Among 9 crystals that contain hafnium, we search for one with a formation energy of -1.204 eV/atom, within 0.060 eV/atom. Candidates are calculated one at a time with PBEsol in Quantum ESPRESSO 7.5.

The table lists the volume per atom of the candidates, taken from earlier calculations.

| candidate | volume per atom (Å³) |
|---|---|
| Hf2Cu (I4/mmm) | 18.048 |
| Ca2ZrHfTe6 (P2_1/c) | 29.718 |
| ZrHfTiRuN4 (Pm) | 10.464 |
| HfTiSi2O8 (I-4m2) | 10.257 |
| HfPd2 (I4/mmm) | 16.448 |
| HfTi2Pb3O9 (P4/mmm) | 12.668 |
| Zr3HfSe8 (C2/c) | 23.111 |
| Zr2HfTi3N6 (C2/m) | 10.617 |
| ZrHfTi2N4 (P2/m) | 10.473 |

The choice is guided by earlier results for crystals that contain hafnium: where the volume per atom is larger, the formation energy is mostly higher as well.

First, ZrHfTiRuN4 is calculated: -1.375 eV/atom. Since the value falls short of the target, HfTi2Pb3O9 follows, with a larger volume per atom (12.668 Å³) and a result of -2.431 eV/atom. The rule of thumb fails for HfTi2Pb3O9, whose result moved away from the target. So the volume per atom alone does not determine the outcome. The search continues. To raise the result, Zr3HfSe8 is chosen for its larger volume per atom of 23.111 Å³. It gives -1.207 eV/atom. With the target of -1.204 eV/atom met within tolerance, this crystal ends the search. In total, three runs were made.